### Finding the strain along [001] under uniaxial stress that gives HfWO4 (P4/mmm) a chosen mean nearest-neighbour distance

The task is to find the strain along [001] under uniaxial stress that brings the mean nearest-neighbour distance of HfWO4 (P4/mmm) to 2.137 Å, within 0.001 Å. Each run is a PBEsol calculation in Quantum ESPRESSO. Only the settings -1.5, -0.75, 0, +0.75 and +1.5 % are open to us.

The search starts at 0 %, which gives 2.131 Å. So far the value is too low. We know that stretching a crystal usually moves its atoms apart. The search therefore moves to +1.5 %. The result is 2.137 Å. This meets the target within the tolerance. The search took two runs.